# Adjusting biaxial strain in the (001) plane to set the effective electron mass of Si5GeN8 (Pm)

For Si5GeN8 (Pm), the biaxial strain in the (001) plane giving an effective electron mass of 0.83 mₑ, within 0.01 mₑ, was sought. The runs used GFN1-xTB in tblite. Runs were available for -1.5, -0.75, 0, +0.75 and +1.5 %, and only for these.

Starting at +1.5 %, the calculation returned 0.96 mₑ. Next came 0 %, which gave 0.88 mₑ. It was chosen because the first run, made at an extreme setting, had given a value that was too high, leaving settings on one side only. From the last two runs, a linear estimate placed the target near -0.94 %. Since -0.75 % was the closest available setting, it was used, giving 0.85 mₑ. The straight line through the last two points crossed the target at about -1.25 %. At -1.5 %, the nearest setting, the result was 0.83 mₑ. Since this met the target within the tolerance, the search was complete after four runs.